Using VASP and PBE, the effective hole mass of 8 crystals that contain zinc is calculated candidate by candidate until one reaches 0.15 mₑ within 0.03 mₑ. Earlier calculations give the following values of minimum direct gap for the candidates.

| candidate | minimum direct gap (eV) |
|---|---|
| Mg3ZnSe4 (P-43m) | 2.079 |
| MgZn3Te2S2 (P3m1) | 0.497 |
| Ca3Zn2O5 (R-3m) | 2.740 |
| BaZnPF (P4/nmm) | 0.440 |
| ZnPb3S4 (R-3m) | 0.508 |
| Zn2InAgSe4 (I-42m) | 0.380 |
| Sc3Zn2GaO8 (Cm) | 2.645 |
| MgZn3Se4 (Cm) | 1.389 |

To guide the choice, we use a trend from earlier results for crystals that contain zinc: those with a larger minimum direct gap mostly have a larger effective hole mass.

A first calculation on MgZn3Se4 returns 0.32 mₑ. To bring the value down, MgZn3Te2S2 is calculated (minimum direct gap 0.497 eV, smaller): 0.26 mₑ. Too high, then. Next is Zn2InAgSe4, whose minimum direct gap of 0.380 eV is smaller, and it yields 0.13 mₑ. This is the crystal we were looking for, so the search ends.